At what share of S replaced by Se does the maximum zone-centre vibration frequency of SrS (rock salt) equal 195.7 cm⁻¹ to within 4.0 cm⁻¹? This is determined by PBE calculations in VASP. Runs can be performed at 0, 25, 50, 75 and 100 %, and at no other setting.

Run 1: at 50 %, result 177.6 cm⁻¹. Result below target, direction unknown. Second run at 25 %: 193.4 cm⁻¹. The tolerance is met, and no further runs are needed. The search took two runs.